The task is set for Na3I2Br (P-3m1). At which biaxial strain in the (0001) plane does its mean nearest-neighbour distance come to 3.128 Å, within 0.002 Å? Calculations with PET-OMAD-S in UPET 0.3.1 are used to answer this. No settings other than 0, +1, +2 and +3 % can be used for the runs.

The first run is made at 0 %. It gives 3.104 Å.

+2 % is chosen next. The reason is that the current value is too low and stretching a crystal usually moves its atoms apart. The run at +2 % gives 3.127 Å.

The target of 3.128 Å is therefore reached within the tolerance. The search stops here.